A defect formation energy of −2.34 eV, within 0.20 eV, is sought among 12 oxygen interstitials in crystals that contain silicon. The defect formation energy of each candidate is obtained separately from a SevenNet-0 calculation in SevenNet. For each candidate the maximum shift of a host atom is already known from earlier calculations, and these values are collected in the following table.

\begin{tabular}{lrrr}
\hline
candidate & crystal structure & defect & max. shift of a host atom (Å) \\
\hline
Li2Si2O5 & Ccc2 & O interstitial, cell of 37 atoms & 0.7 \\
SnSiO4 & Cmmm & O interstitial, cell of 25 atoms & 0.7 \\
ScInSiGeO7 & P1 & O interstitial, cell of 34 atoms & 1.0 \\
Sc2TiSiO7 & Cm & O interstitial, cell of 34 atoms & 0.9 \\
Si3Ge3N8 & R3 & O interstitial, cell of 29 atoms & 0.5 \\
Si5Sn & P2/m & O interstitial, cell of 25 atoms & 0.6 \\
YbSi & Cmcm & O interstitial, cell of 33 atoms & 0.4 \\
Li2SiO3 & Cmc2\_1 & O interstitial, cell of 49 atoms & 0.7 \\
Si3SnC4 & R3m & O interstitial, cell of 33 atoms & 0.5 \\
SiGe3 & P3m1 & O interstitial, cell of 33 atoms & 0.5 \\
HfSi & Pnma & O interstitial, cell of 33 atoms & 0.3 \\
Si & diamond & O interstitial, cell of 33 atoms & 0.4 \\
\hline
\end{tabular}

For oxygen interstitials in crystals that contain silicon, earlier calculations indicate that where the maximum shift of a host atom is larger, the defect formation energy is mostly higher as well. This trend steers the search.

The search opens with the O interstitial in Li2Si2O5, for which the result is 1.84 eV.

As the result is too high, the search moves to a smaller maximum shift of a host atom and takes the O interstitial in HfSi (0.3 Å), which comes out at −2.40 eV.

This result lies within the tolerance, and the crystal is the one sought.